Among 13 crystals that contain selenium, one with a minimum direct gap of 1.31 eV, within 0.05 eV, is sought. Candidates are calculated one at a time with r2SCAN in VASP 6.6.1. The structures used here had earlier been relaxed with PBE.

The known mean atomic masses of the candidates are listed below.

```
candidate            mean atomic mass (u)
Ba2SeO (P3m1)                          92
Pb4SeS3 (R-3m)                        125
Zn5Te3Se2 (I-4m2)                      87
Cd2SeS (P3m1)                          84
Mg7Te6Se (R-3m)                        72
Cd2TeSe (R3m)                         108
Cd2SeS (C2/m)                          84
Rb2Se5 (P2_12_12_1)                    81
ZrPbSeO2 (P4/mmm)                      82
Li3LaSeC (P3m1)                        42
LuScTa2Se8 (Cm)                       101
Rb5NaSe3 (P-62m)                       76
Bi2Se3 (Pnma)                         131
```

For crystals that contain selenium, earlier results show that the minimum direct gap is mostly smaller when the mean atomic mass is higher, so the next candidate is chosen with that in mind.

The search starts with Rb5NaSe3, which gives 1.50 eV. That lies above the target. Choosing a higher mean atomic mass leads to Cd2SeS (P3m1), at 84 u, which gives 1.05 eV. Linear estimate from the last two results: a mean atomic mass of about 79 u. The closest remaining candidate is Rb2Se5, at 81 u, giving 1.31 eV. This crystal meets the target within the tolerance, which ends the search.